Candidates: 13 crystals of space group Pmmm. Wanted: a volume per atom of 9.484 Å³, allowing 1.000 Å³. Each is calculated in turn with LDA in VASP. The table gives the mean atomic mass of every candidate, already known before the search.

```json
[
  {"candidate": "YSc2AlN4", "mean atomic mass (u)": 32.73},
  {"candidate": "HfSi2SnO8", "mean atomic mass (u)": 40.11},
  {"candidate": "Ni3Pt", "mean atomic mass (u)": 92.79},
  {"candidate": "Ta3Nb4W", "mean atomic mass (u)": 137.29},
  {"candidate": "RbPbIBrCl", "mean atomic mass (u)": 106.98},
  {"candidate": "Ti4TaNbAl9Mo", "mean atomic mass (u)": 50.26},
  {"candidate": "Ni3Pd", "mean atomic mass (u)": 70.62},
  {"candidate": "CsPbIBrCl", "mean atomic mass (u)": 116.47},
  {"candidate": "LiCdNi4Au2", "mean atomic mass (u)": 93.51},
  {"candidate": "ZrVSi2", "mean atomic mass (u)": 49.58},
  {"candidate": "KPbIBrCl", "mean atomic mass (u)": 97.71},
  {"candidate": "Hg3SiTe", "mean atomic mass (u)": 151.49},
  {"candidate": "Si2GeSnO8", "mean atomic mass (u)": 31.29}
]
```

Guide for the search: among crystals of space group Pmmm, the mean atomic mass and the volume per atom have mostly risen together in earlier results, a higher mean atomic mass going with a larger volume per atom.

For KPbIBrCl, taken first, the calculated volume per atom is 39.390 Å³. Going to a lower mean atomic mass because the value is too high: Si2GeSnO8, mean atomic mass 31.29 u, result 9.130 Å³. This is the crystal sought (target 9.484 Å³). Search stopped after two runs.